**Choosing the strain along [001] under uniaxial stress that gives Ba2TiSnO6 (P4/mmm) its target minimum direct gap**

Which strain along [001] under uniaxial stress gives Ba2TiSnO6 (P4/mmm) a minimum direct gap of 2.08 eV, within 0.01 eV? Runs with PBE in the unnamed plane-wave code settle this. The available settings are -1.2, 0, +1.2 and +2.4 %. Runs cannot be performed anywhere else.

Starting at 0 %, the calculation gives 2.03 eV. This is too low, and one run does not show which way to go, so a second run is made at +1.2 %. It gives 1.94 eV. A straight line through the two latest results meets the target near -0.7 %, so the next run is at -1.2 %: 2.07 eV. That lies within the tolerance, and the search is complete after three runs.